### Selecting from tin-doped crystals by substitution energy

We search 13 tin-doped crystals for a substitution energy of 1.313 eV, within 0.100 eV, calculating one candidate at a time with PBEsol in VASP 6.6.1. The following table gives the change in volume per atom of every candidate, as found in earlier calculations.

| candidate | crystal structure | defect | change in volume (%) |
|---|---|---|---|
| Mg2Ge | antifluorite | Sn-doped, cell of 48 atoms | 1.19 |
| AlGa2AsN2 | P3m1 | Sn-doped, cell of 24 atoms | 4.81 |
| AlInS3 | R-3 | Sn-doped, cell of 30 atoms | 3.02 |
| GaP | I-4m2 | Sn-doped, +2.4% biaxial strain in the (001) plane, cell of 32 atoms | 0.50 |
| AlIn3As2P2 | Cmm2 | Sn-doped, cell of 32 atoms | 1.50 |
| MnCuSb | I-4m2 | Sn-doped, cell of 24 atoms | -0.38 |
| Al3Ga2P5 | Imm2 | Sn-doped, cell of 30 atoms | 1.24 |
| GaInS3 | R32 | Sn-doped, cell of 30 atoms | 0.86 |
| LaPtSb | half-Heusler | Sn-doped, cell of 24 atoms | 0.31 |
| AlSb | zinc blende | Sn-doped, cell of 32 atoms | 0.04 |
| Mg16ScAl12 | I-43m | Sn-doped, cell of 29 atoms | 0.83 |
| PtBi2 | P31m | Sn-doped, cell of 27 atoms | -0.44 |
| Sb | R-3m | Sn-doped, cell of 32 atoms | -0.66 |

Since earlier results for tin-doped crystals show that a larger change in volume per atom mostly comes with a higher substitution energy, we choose the next candidate with this in mind.

1. For the first candidate, Sn-doped Sb, the calculation gives -0.151 eV.
2. That is too low, so the next candidate should have a larger change in volume per atom: Sn-doped AlIn3As2P2, with 1.50 %, which gives 1.681 eV.
3. Taking the last two results as points on a straight line places the target at a change in volume per atom near 1.07 %. With 1.19 %, Sn-doped Mg2Ge is the nearest remaining candidate. It gives 0.351 eV.
4. Since the result is below the target, we turn to a crystal with a larger change in volume per atom, namely Sn-doped Al3Ga2P5 (1.24 %). It gives 1.631 eV.

After four runs, the search stops without finding the crystal it was meant to find. The rule behind the search and the values obtained so far place the wanted change in volume per atom between 1.19 % and 1.24 %, but no remaining candidate has a change in volume per atom in that range. Of the crystals computed, Sn-doped Al3Ga2P5 came closest, with 1.631 eV.